Calculations with WC in Quantum ESPRESSO, one candidate at a time, are used to find which of 14 crystals that contain phosphorus has a band gap of 1.247 eV, within 0.100 eV. The crystal structures used here had been relaxed beforehand with PBEsol.

To guide the search, we use the mean atomic mass of each candidate, which is already available:

<table>
<tr><th>candidate</th><th>mean atomic mass (u)</th></tr>
<tr><td>Ga5As4P (R3m)</td><td>68</td></tr>
<tr><td>Mg2P2O7 (C2/m)</td><td>20</td></tr>
<tr><td>Cs2TiPCl (P-6m2)</td><td>76</td></tr>
<tr><td>NiP2O6 (P-31m)</td><td>24</td></tr>
<tr><td>AlGaAsP (Pmm2)</td><td>51</td></tr>
<tr><td>Al2BSbP2 (P3m1)</td><td>41</td></tr>
<tr><td>Ga3InP4 (R3m)</td><td>56</td></tr>
<tr><td>Al2GaInP4 (R3m)</td><td>45</td></tr>
<tr><td>Ga7As2P3N2 (Cm)</td><td>54</td></tr>
<tr><td>LiFeP (P4/nmm)</td><td>31</td></tr>
<tr><td>B12SbP (R3m)</td><td>20</td></tr>
<tr><td>Ba2ZrHfP4 (P4mm)</td><td>84</td></tr>
<tr><td>AlWPC (P3m1)</td><td>63</td></tr>
<tr><td>In3Sb2P (P3m1)</td><td>103</td></tr>
</table>

We can be guided by a trend seen before in crystals that contain phosphorus: those with a higher mean atomic mass mostly have a smaller band gap.

Starting with LiFeP, we find a band gap of 0.000 eV. We are below the target, so we move to Mg2P2O7, with a lower mean atomic mass of 20 u. Its result is 5.470 eV. From a straight line through the last two results we estimate a mean atomic mass of 28 u. The nearest candidate left is NiP2O6, with 24 u, giving 1.181 eV. The result fits the target of 1.247 eV, so this is the crystal we wanted. In all, the search took three runs.